Task: find, among 11 films with (010) faces that contain fluorine, a crystal whose surface energy is 0.271 J/m² (tolerance 0.030 J/m²). Method: PBEsol, program: GPAW, one candidate per run.

The table gives the mean nearest-neighbour distance of the candidates, taken from earlier calculations.

```
candidate	crystal structure	film	mean nearest-neighbour distance (Å)
BiF3(010)	Pnma	3.6 Å	2.1786
CaHgF4(010)	Cmmm	11.1 Å	2.2230
FeNiF4(010)	Cmmm	13.4 Å	2.0091
MgFeF4(010)	Cmmm	6.8 Å	1.9588
CaF2(010)	Pnma	3.6 Å	2.2237
PbF2(010)	Pnma	5.8 Å	2.3654
ScOF(010)	P2_1/c	5.1 Å	1.9473
Na2CuF4(010)	P2_1/c	4.6 Å	2.0008
CdCoF4(010)	Cmmm	13.9 Å	2.0612
ZrSiN2F2(010)	Fdd2	4.9 Å	1.7451
MgCoF4(010)	Cmmm	13.2 Å	1.9776
```

The choice is guided by earlier results for films with (010) faces that contain fluorine: in these, a larger mean nearest-neighbour distance mostly comes with a lower surface energy.

We start with CdCoF4(010). The result is 0.435 J/m².

To lower the result, BiF3(010) is taken next, with a larger mean nearest-neighbour distance of 2.1786 Å. It gives 0.290 J/m².

The tolerance is met, and the search ends with this crystal.